**Tuning the density of Ti2TaNbSi2Ge2 (Pmm2) by biaxial strain in the (010) plane**

The aim is to find the biaxial strain in the (010) plane at which Ti2TaNbSi2Ge2 (Pmm2) has a density of 7.671 g/cm³, to within 0.010 g/cm³. Calculations were carried out with PET-OMAD-S in UPET. Runs can be carried out at -1, 0, +1 and +2 % and at no other settings.

The value obtained at -1 %, the starting point, is 7.757 g/cm³. So far the value is too high. It is known that stretching a crystal usually lowers its density. The search therefore continues with 0 %, and the result is 7.675 g/cm³. This value meets the target within the tolerance, and the search is therefore complete.